A target surface energy among films with (010) faces that contain oxygen

Target: a surface energy of 0.99 J/m², with a tolerance of 0.03 J/m². Candidates: 11 films with (010) faces that contain oxygen. Each is calculated in turn with PBE in CP2K. Earlier calculations give the following values of mean nearest-neighbour distance for the candidates:

| candidate | crystal structure | film | mean nearest-neighbour distance (Å) |
|---|---|---|---|
| SiGeO4(010) | Cmmm | 6.1 Å | 1.796 |
| HfO2(010) | Pca2_1 | 5.1 Å | 1.986 |
| NbWO4(010) | Cmmm | 7.0 Å | 1.958 |
| ZrHfO4(010) | Cmmm | 10.4 Å | 2.034 |
| TiIrO4(010) | Cmmm | 9.7 Å | 1.944 |
| PbCO3(010) | Pnma | 10.5 Å | 1.548 |
| SnSiO4(010) | Cmmm | 12.9 Å | 1.869 |
| GeSnO4(010) | P2_1/c | 9.3 Å | 1.920 |
| WMoO4(010) | Cmmm | 10.5 Å | 1.955 |
| TiGeO4(010) | Cmmm | 9.6 Å | 1.906 |
| Nb2O5(010) | Pmmn | 12.9 Å | 1.866 |

The choice is guided by earlier results for films with (010) faces that contain oxygen, where a larger mean nearest-neighbour distance mostly went along with a higher surface energy.

Candidate one: ZrHfO4(010). Result: 1.06 J/m².

The value is above the target. A smaller mean nearest-neighbour distance is therefore sought, and HfO2(010) (1.986 Å) is calculated next, giving 1.73 J/m².

The result for HfO2(010) moved away from the target, against the rule of thumb, so the mean nearest-neighbour distance is not all that counts. The search goes on. Since we are above the target, we look for a smaller mean nearest-neighbour distance. For Nb2O5(010) it is 1.866 Å, and the result is 0.59 J/m².

A straight line through the last two results puts the target at a mean nearest-neighbour distance of about 1.908 Å. Of the remaining candidates, TiGeO4(010) comes closest, with 1.906 Å, and gives 0.98 J/m².

This is the crystal we were looking for, so the search ends here.